**Screening crystals that contain gallium by volume per atom**

Using PBE+D3 in Quantum ESPRESSO 7.5, candidates among 8 crystals that contain gallium are calculated one by one until one has a volume per atom within 0.7 Å³ of 29.5 Å³.

For all candidates, the mean atomic mass is given below:

| candidate | structure | mean atomic mass (u) |
|---|---|---|
| AlGaSbAs | R3m | 73.3 |
| GaBPN | P-6m2 | 31.4 |
| AlGaInSb3 | P3m1 | 96.1 |
| Ga2SbAs | P3m1 | 84.0 |
| GaN | zinc blende | 41.9 |
| Al2GaN3 | P3m1 | 27.6 |
| GaAs | zinc blende | 72.3 |
| GaIn2P3 | Imm2 | 65.4 |

Since earlier results for crystals that contain gallium mostly pair a higher mean atomic mass with a larger volume per atom, this trend directs the search.

1. For GaBPN, the first candidate, the calculation gives 15.6 Å³.
2. Since the value is too low, the search moves to a higher mean atomic mass. The choice is AlGaSbAs (73.3 u), which gives 26.1 Å³.
3. By a linear estimate from the last two results, the target lies at a mean atomic mass near 86.9 u. Closest among the rest is Ga2SbAs, at 84.0 u, which gives 26.2 Å³.
4. That is too low, so a crystal with a higher mean atomic mass comes next: AlGaInSb3, with a mean atomic mass of 96.1 u. It gives 31.4 Å³.

Result: no crystal found. From the results so far and the rule that guided the search, the wanted crystal should have a mean atomic mass between 84.0 u and 96.1 u, yet none of the untried candidates falls in that range. The closest result was that of AlGaInSb3, with 31.4 Å³.